# Finding the biaxial strain in the (0001) plane at which Mo2TeSe3 (P3m1) reaches a target band gap

We seek the biaxial strain in the (0001) plane at which the band gap of Mo2TeSe3 (P3m1) reaches 0.539 eV within 0.006 eV, using calculations with PBE+D3(BJ) in GPAW. The accessible settings are limited to -1.6, -0.8, 0, +0.8 and +1.6 %.

A first run at 0 % gives 0.563 eV. The value is too high. Since a single run gives no direction, a second run follows at −0.8 %, giving 0.587 eV. A straight line through the last two runs reaches the target at about +0.80 %. The nearest available setting, +0.8 %, gives 0.542 eV. The result matches the target of 0.539 eV within tolerance, and no further runs are needed.